## ZrTiC2 (R-3m): finding the share of C replaced by P that gives the wanted lattice parameter c

For ZrTiC2 (R-3m), which share of C replaced by P gives a lattice parameter c of 16.63 Å? A result within 0.05 Å counts. We find out with PET-OMat-S in UPET. Only a fixed set of settings can be run: 0, 7.14, 12.5 and 25 %.

The first run, at 0 %, gives 15.64 Å. The first run sat at one end of the settings, and the value was too low. There is nowhere to go but the other way. So the next run uses 12.5 %, which gives 15.86 Å.

We moved in the right direction but fell short. So we go on to 25 %. It gives 16.62 Å. This is close enough to the target of 16.63 Å, and we stop after three runs.